Finding the pressure at which ZrPtAs2Cl2 (P2/m) reaches a target lattice parameter c

In this protocol the pressure is varied until the lattice parameter c of ZrPtAs2Cl2 (P2/m), calculated with PBE+D3(BJ) in VASP 6.6.1, matches 6.16 Å within 0.01 Å. Runs are available at 0, 1.5, 3, 4.5 and 6 GPa and at no other setting.

At 6 GPa, the starting point of the search, the result is 6.14 Å. As the current result is too low and pressure usually shortens the lattice parameters, the search continues on the side this indicates, with 3 GPa. That run gives 6.19 Å.

A linear estimate based on the two latest runs puts the target near 4.8 GPa. Running at 4.5 GPa, the nearest available setting, we obtain 6.16 Å. Since this falls inside the tolerance, the search ends, after three runs in total.